The task is to identify, among 9 films that contain fluorine, a crystal whose electron affinity equals 5.25 eV within 0.20 eV. Calculations are performed with PBEsol in Quantum ESPRESSO for one candidate at a time. The table below gives, for each candidate, the mean nearest-neighbour distance obtained in earlier calculations.

```
candidate,crystal structure,film,mean nearest-neighbour distance (Å)
SrClF(11-20),P6_3/mmc,6.2 Å,2.511
Cd2HgF6(100),Immm,7.7 Å,2.295
LiAlF4(110),P-43m,8.8 Å,1.717
Li4NF(001),I4_1/a,9.8 Å,1.897
MnZnCl2F2(100),Cmmm,10.2 Å,2.139
Mg3Br4F2(100),I4/mmm,7.7 Å,2.256
Cs2IF(100),P4/mbm,17.4 Å,3.065
Ba2CaF6(11-20),P-3m1,4.2 Å,2.359
LaSeF(11-20),P6_3/mmc,6.3 Å,2.491
```

In earlier results for films that contain fluorine, those with a larger mean nearest-neighbour distance have mostly shown a smaller electron affinity, and the selection of candidates relies on this.

We begin with LaSeF(11-20), and the calculation gives 2.81 eV. The result is below the target, so we continue with MnZnCl2F2(100), a candidate with a smaller mean nearest-neighbour distance (2.139 Å), and obtain 5.18 eV. After two runs, MnZnCl2F2(100) is found to meet the target of 5.25 eV, with a value of 5.18 eV.